Question: which of 11 crystals that contain tellurium has a maximum atomic spin moment of 1.31 μB, within 0.04 μB? The maximum atomic spin moment is calculated for one candidate at a time with PBE+D3(BJ) in GPAW 26.7.0. Known volume per atom per candidate, taken from previous calculations:

| candidate | structure | volume per atom (Å³) |
|---|---|---|
| VAlTe4 | P-6m2 | 25.02 |
| Hf3V2Te4Se6 | P3m1 | 23.97 |
| VMoTe3S | P3m1 | 21.98 |
| VTeSe | R3m | 21.47 |
| TiReTe2S2 | P-6m2 | 19.94 |
| V2TeSe3 | P3m1 | 20.02 |
| HfTaVTe6 | P3m1 | 25.69 |
| VBiTe4 | P2/m | 28.33 |
| ZrReTe2S2 | P-6m2 | 22.15 |
| V2Mo2TeS7 | P3m1 | 17.59 |
| VPt2Te6 | C2/m | 24.46 |

Earlier results for crystals that contain tellurium show that a larger volume per atom mostly goes with a larger maximum atomic spin moment. This guides the choice of the next candidate.

Starting with V2Mo2TeS7, the maximum atomic spin moment comes out as 0.74 μB. A larger volume per atom should raise the result. Candidate VTeSe (21.47 Å³) gives 0.76 μB. Since the value is below the target, HfTaVTe6 follows, with its larger volume per atom of 25.69 Å³. It gives 1.30 μB. This crystal is the one sought. Search complete.